At which biaxial strain in the (001) plane does the Drude plasma energy of TiH2 (fluorite) reach 2.998 eV, within 0.009 eV? Calculations with AM05 in SIESTA answer this. The crystal structures were relaxed beforehand with r2SCAN. The available settings are -1, 0, +1 and +2 %, and no other values can be run.

Starting at 0 %, we obtain 2.935 eV. This is too low, and a single run does not show which way to go, so a second run is made at +1 %. It gives 2.995 eV. Since this value lies within the tolerance, no further run is needed.